### Finding the pressure that gives SnPbTeSe (P4/mmm) the wanted mean nearest-neighbour distance

This entry searches for the pressure at which the mean nearest-neighbour distance of SnPbTeSe (P4/mmm) is 3.025 Å, allowing 0.003 Å. LDA calculations in VASP supply the values. The calculations can be set up at 0, 1, 2, 3 and 4 GPa, and at no other settings.

I start at 0 GPa, which gives 3.074 Å. The value so far is too high. Since pressure usually brings the atoms closer together, the next run moves to 2 GPa, which gives 3.039 Å. A linear estimate from the last two points puts the target near 2.8 GPa. I run at 3 GPa, the closest setting, and get 3.024 Å. This meets the target of 3.025 Å within the tolerance, which ends the search.